The search varies the pressure until the lattice parameter c of Nb4AlC3 (P6_3/mmc) matches 23.94 Å within 0.01 Å, using PET-OMat-S in UPET 0.3.1. Only the settings 0, 2, 4 and 8 GPa are available for this search.

The initial setting is 0 GPa, and the result is 24.23 Å.

The current value is too high. It is known that pressure usually shortens the lattice parameters. This points the search to 4 GPa, and the run there gives 24.08 Å.

By a linear estimate from the last two runs, the target lies at about 7.7 GPa. At the nearest setting, 8 GPa, the result is 23.94 Å.

The value falls within the tolerance of the target, which ends the search.